**Search for the pressure that gives Si7Ge8C (Cm) a target mean nearest-neighbour distance**

At which pressure does the mean nearest-neighbour distance of Si7Ge8C (Cm) come to 2.2655 Å, within 0.0020 Å? Calculations with MACE-MPA-0, run in MACE 0.3.16, are used to answer this. The available settings are limited to 0, 2, 4 and 6 GPa.

First, 0 GPa is tried, giving 2.2988 Å. The value so far is too high. Since pressure usually brings the atoms closer together, 4 GPa was run next. It gave 2.2668 Å. This is close enough to the target. The search was completed in two runs.